Here it is shown how the biaxial strain in the (0001) plane can be found at which the electronic permittivity of GeC (P3m1) equals 7.73 to within 0.02. Each run is a calculation with PBEsol in the unnamed plane-wave code. For this question, the settings at which runs can be carried out are -4.5, -3, -1.5 and 0 %, and no others.

A value of 7.93 is found in the first run, which is made at -1.5 %. Since the value is too high and the right direction is not yet known, a second run is made at -3 %. This gives 7.82. If a straight line is drawn through the last two results, the target is reached at about -4.2 %. The run is made at the nearest available setting, -4.5 %, and gives 7.74. The required accuracy has been reached, and the search is finished with three runs.